Tuning the minimum optical phonon frequency of ScAl3C3 (P6_3/mmc) by adjusting the strain along [0001] under uniaxial stress

Which strain along [0001] under uniaxial stress gives ScAl3C3 (P6_3/mmc) a minimum optical phonon frequency of 73.58 cm⁻¹, within 0.60 cm⁻¹? To find out, we ran PBEsol calculations in GPAW at several settings. We were able to run the calculations at -1, -0.5, 0, +0.5 and +1 %, and at no other settings.

A first calculation at 0 % gives a value of 72.12 cm⁻¹. The first value is too low. A run at -0.5 % is needed to establish the direction, and it gives 69.48 cm⁻¹. A straight line through the last two runs reaches the target at about +0.28 %. The nearest available setting is +0.5 %, which gives 75.16 cm⁻¹. The target of 73.58 cm⁻¹ lies between the results for 0 % and +0.5 %. These are neighbouring settings, and neither is within the tolerance, so the search stops without a match. Of the two, 0 % is closer, at 72.12 cm⁻¹. Drawing a straight line between the results, the target would be reached at about +0.24 %.

For reference, every run from the preceding steps is collected here in chronological order.

| strain (%) | min. optical phonon at Γ (cm⁻¹) |
|---|---|
| 0 | 72.12 |
| -0.5 | 69.48 |
| 0.5 | 75.16 |